## Dependence of the band gap of PbBr2 (single layer) on the biaxial strain in its plane

To find the biaxial strain in its plane for which the band gap of PbBr2 (single layer) is 3.33 eV (within 0.01 eV), I ran a series of HSE06@PBE calculations in GPAW. All calculations used structures that had previously been relaxed with PBEsol. Only 0, +1.2, +2.4 and +4.8 % can be used as settings.

At 0 %, the first calculation yields 3.56 eV. First run: an extreme setting, and the value is too high. There is nothing further out in that direction, so the search moves the other way. +2.4 % gives 3.42 eV. A linear estimate from the last two points gives about +3.9 %, so I chose the nearest available setting, +4.8 %. This yields 3.33 eV. With 3.33 eV at +4.8 %, the target is met after three runs.